**Selecting among crystals that contain boron by effective electron mass**

Among 17 crystals that contain boron, one is to be found whose effective electron mass equals 0.264 mₑ within a tolerance of 0.030 mₑ. The candidates are calculated one after another, with PBE in CP2K. The geometries were taken from an earlier relaxation carried out with PBEsol.

Earlier calculations provide the band gap for every candidate, as given in the following table.

```json
[
  {"candidate": "AlGaB2O6 (R-3)", "band gap (eV)": 4.96},
  {"candidate": "Al4InBN6 (Cm)", "band gap (eV)": 2.47},
  {"candidate": "LiBF4 (Cmcm)", "band gap (eV)": 8.61},
  {"candidate": "GaBO3 (R-3c)", "band gap (eV)": 4.17},
  {"candidate": "Al3BN4 (Pm)", "band gap (eV)": 4.33},
  {"candidate": "AlB5As2P4 (Cm)", "band gap (eV)": 0.76},
  {"candidate": "Sc3AlBN5 (Cm)", "band gap (eV)": 0.77},
  {"candidate": "B2PN (P-4m2)", "band gap (eV)": 0.45},
  {"candidate": "Sc6Al3Ga2BN12 (P31m)", "band gap (eV)": 2.29},
  {"candidate": "Al3GaB2N6 (P3m1)", "band gap (eV)": 3.59},
  {"candidate": "GaBP2 (P-4m2)", "band gap (eV)": 0.37},
  {"candidate": "ScGaB2N4 (P-42m)", "band gap (eV)": 2.32},
  {"candidate": "AlGaB2N4 (P3m1)", "band gap (eV)": 2.97},
  {"candidate": "InBN2 (R3m)", "band gap (eV)": 0.88},
  {"candidate": "AlBO3 (R-3c)", "band gap (eV)": 5.89},
  {"candidate": "YSc3B2N6 (Cm)", "band gap (eV)": 2.09},
  {"candidate": "AgBF4 (Cmcm)", "band gap (eV)": 3.15}
]
```

Earlier results for crystals that contain boron show that those with a larger band gap mostly have a larger effective electron mass. This is used to guide the choice of the next candidate.

1. The search is begun with AlB5As2P4, for which 0.309 mₑ is obtained.
2. A value above the target calls for a crystal with a smaller band gap. The choice falls on B2PN (0.45 eV), which yields 0.278 mₑ.

The crystal sought has thus been found, after two runs.